**Selection among crystals of three elements by band gap**

The aim is to find, among 14 crystals of three elements, a crystal whose band gap equals 1.94 eV to within 0.20 eV. Candidates are evaluated successively by optB88-vdW calculations with VASP. The crystal structures entering these calculations had been optimized with PBE.

Known values of mean atomic mass for the candidates are given below.

| candidate | mean atomic mass (u) |
|---|---|
| GaBO3 (R-3c) | 26 |
| LiGaO2 (I4_1/amd) | 27 |
| TaNbP2 (P-6m2) | 84 |
| LiAlO2 (I4_1/amd) | 16 |
| ZrNb2N3 (I4/mmm) | 53 |
| Ti3GeO8 (Cmmm) | 29 |
| Ti2ZnSi (Pmmm) | 47 |
| TiPdSi2 (Pmn2_1) | 53 |
| LiInO2 (I4_1/amd) | 38 |
| Mn2NiO3 (P-3m1) | 36 |
| Ti2GeO6 (C222) | 29 |
| MgZnO2 (Pmc2_1) | 30 |
| HfVN2 (P-6m2) | 64 |
| Pd2SiGe (P2_1/c) | 78 |

As earlier results for crystals of three elements show, candidates whose mean atomic mass is higher usually have a band gap that is smaller. The search is steered by this trend.

For the first candidate, Mn2NiO3, the calculation yields 0.73 eV. The result being too low, the search proceeds to GaBO3, whose mean atomic mass of 26 u is lower. It returns 3.86 eV. A linear estimate from the two most recent results suggests a mean atomic mass of approximately 32 u. The nearest remaining candidate is MgZnO2, with 30 u, which yields 2.12 eV. Accordingly, this is the crystal in question, and the search ends here.